The aim is to find which of 10 crystals of three elements has a volume per atom of 8.43 Å³, within 0.70 Å³, calculating one candidate at a time with PBE+U in VASP. The mean atomic mass is already known for each candidate and is listed below.

| candidate | structure | mean atomic mass (u) |
|---|---|---|
| W2MoO9 | Cmmm | 51 |
| NbFeSb | half-Heusler | 90 |
| Li6Cr2O7 | P2_1/c | 17 |
| Li6Eu6As17 | I-43m | 77 |
| BaMn3O4 | R-3c | 46 |
| Eu3AsBr3 | I4_132 | 110 |
| K2GdIn7 | Cmcm | 104 |
| KCr11O17 | R3m | 30 |
| Gd2Ge2Pb | P4/mbm | 133 |
| Gd2Ag2Ge3 | P2_1/m | 107 |

Among crystals of three elements, a higher mean atomic mass has mostly gone with a larger volume per atom in earlier results, and the choice here follows this.

A first calculation on Gd2Ag2Ge3 yields 21.13 Å³.

Since the result is above the target, BaMn3O4 is chosen next for its lower mean atomic mass of 46 u. Its result is 14.93 Å³.

Too high. Next is Li6Cr2O7, whose mean atomic mass of 17 u is lower, with a result of 8.89 Å³.

Here the result is within the tolerance around the target 8.43 Å³, so this is the crystal sought.